Which number of layers gives WSe2 (P6_3/mmc) the required ionisation energy

We search for the number of layers that brings the ionisation energy of WSe2 (P6_3/mmc) to 5.21 eV within 0.01 eV, using HSE06@PBE in GPAW 26.7.0. The crystal structures come from an earlier relaxation with rev-vdW-DF2. The available runs cover 1, 2, 3 and 5 layers and no settings in between.

The search begins at 3 layers, which gives 5.09 eV.

With the value too low and only one run done, we test 5 layers to find the direction. It returns 5.03 eV.

The direction is wrong. A run on the other side, at 2 layers, yields 5.21 eV.

This is close enough to 5.21 eV to meet the tolerance, so no further runs follow.

The runs described above appear below in chronological order.

| layers | ionisation energy (eV) |
|---|---|
| 3 | 5.09 |
| 5 | 5.03 |
| 2 | 5.21 |